This record follows a search for the share of Se replaced by Te that brings the formation energy of WMoSe3S (Pmn2_1) to −0.5721 eV/atom, within 0.0200 eV/atom. All runs used PBE+D3(BJ) in GPAW. Calculations are available only at the following settings: 0, 33.3, 66.7, 83.3 and 100 %.

We start at 100 %, which gives −0.3333 eV/atom. With the first run at the edge of the range and its value too high, there is just one direction left. We continue with 66.7 % and obtain −0.4732 eV/atom.

From a linear estimate based on the last two runs, the target should lie at about 43 %. Running at 33.3 %, the closest available setting, gives −0.5791 eV/atom. This is within the tolerance, so the search stops here.